Which of these 12 crystals of space group P3m1 has a minimum direct gap of 0.897 eV, within 0.060 eV? The minimum direct gap is calculated with GLLB-SC in GPAW, one candidate at a time. All calculations start from structures that had already been relaxed with r2SCAN. Below is the mean atomic mass of each candidate, known beforehand.

```
candidate   mean atomic mass (u)
HgPbTe2                   165.75
CdPbSe2                   119.39
MgCdSeS                    61.94
SrMg2AsP                   48.43
Cd5HgS6                    79.58
BePb2SeS2                  94.42
MgZn5Se2S4                 53.12
Zn3SeS2                    56.54
Al5InN6                    27.81
MgCdSnS3                   58.60
Zn3HgSeS3                  71.49
Ga2InP3                    57.86
```

For crystals of space group P3m1, earlier results point to a simple pattern: the mean atomic mass and the minimum direct gap tend to move in opposite directions. A higher mean atomic mass mostly means a smaller minimum direct gap, and the choice follows from that. The first crystal calculated is CdPbSe2. Its minimum direct gap is 2.545 eV. Since the result is above the target, a crystal with a higher mean atomic mass comes next. HgPbTe2, at 165.75 u, gives 0.928 eV. That is close enough to 0.897 eV, which makes this the crystal the search was after.